The question addressed here is at which strain along [0001] under uniaxial stress the minimum direct gap of Si5SnC6 (P3m1) comes to 2.607 eV within 0.002 eV. Calculations with revPBE+D3(BJ) in CP2K provide the answer. The crystal structures were relaxed beforehand with PBE. Runs can be carried out at -2, -1, 0, +1 and +2 %, and at no other setting.

Starting at +2 %, the calculation returns 2.473 eV. The value from the first run, made at the end of the available range, is too low. The search accordingly moves to the settings that remain on one side, beginning with +1 %, which gives 2.532 eV. Following a straight line through the two latest results leads to about -0.3 %. The nearest setting, 0 %, produces 2.578 eV. The last two runs, joined by a straight line, point to roughly -0.6 %. At -1 %, the closest setting that can be used, the result is 2.606 eV. The target of 2.607 eV is thereby met within the tolerance, and the search ends after four runs.